### On the dependence of the minimum direct gap of SrTiO3 (cubic perovskite) on shear strain between [110] and [001]

Calculations with G0W0@LDA, run in ABINIT, are used to locate the shear strain between [110] and [001] at which the minimum direct gap of SrTiO3 (cubic perovskite) comes to 3.747 eV, with a tolerance of 0.007 eV. The crystal structures had been relaxed beforehand with PBEsol. Calculations are available at 0, +0.75, +1.5 and +2.25 % and at no other settings.

The search opens with a run at 0 %, which gives 3.769 eV. The first run was placed at one end of the range of settings, and its result came out too high. Only settings on one side are left to try, so the search moves to +1.5 %, which gives 3.698 eV. Fitting a straight line to the last two runs gives an estimate of about +0.46 % for the target. With +0.75 % as the nearest available setting, the result is 3.734 eV. No available setting meets the target of 3.747 eV within the tolerance. It lies between the results for 0 % and +0.75 %, which are neighbours, and the nearer one is +0.75 %, giving 3.734 eV. Joining the two results by a straight line gives about +0.47 %.

The complete sequence of runs, as carried out, is summarised in the following table.

\begin{tabular}{lr}
\hline
strain (\%) & minimum direct gap (eV) \\
\hline
0 & 3.769 \\
1.5 & 3.698 \\
0.75 & 3.734 \\
\hline
\end{tabular}